Among 15 crystals that contain ruthenium, one with a formation energy of -0.766 eV/atom within 0.100 eV/atom is sought. The calculations use PBE in Quantum ESPRESSO 7.5, one candidate at a time.

Below, each candidate is listed with its known mean atomic mass.

```
candidate             mean atomic mass (u)
NiCu2Ru (R3m)                         71.7
RuSi2 (I4/mmm)                        52.4
AgRhRu2 (P3m1)                       103.2
ScTaRu2Si2 (Pmn2_1)                   80.7
RbScRu2O6 (P4/mmm)                    42.9
Na4IrRuO6 (C2)                        40.1
La2TiRuO6 (P4/mmm)                    52.3
NbRuO4 (P2_1/c)                       43.0
Al4CoRu (R-3m)                        44.7
Ba3Ti2RuO9 (P4/mmm)                   50.2
Nb2RuWO8 (P-1)                        49.9
Al4Co2NiCuRu4 (C2/m)                  62.7
IrRuO4 (Cmmm)                         59.5
Al4RhRu3 (Im-3m)                      64.3
NbRu2Mo (P4mm)                        97.7
```

In earlier results for crystals that contain ruthenium, mean atomic mass and formation energy mostly rise together: a higher mean atomic mass goes with a higher formation energy. This guides the choice.

Starting with RbScRu2O6, the calculation gives -1.419 eV/atom.

Too low. Next is IrRuO4, whose mean atomic mass of 59.5 u is higher, with a result of -0.917 eV/atom.

From the last two results, a straight line points to a mean atomic mass of about 64.5 u. Closest to that is Al4RhRu3, with 64.3 u, which gives -0.761 eV/atom.

The search is complete after three runs, since this crystal meets the target.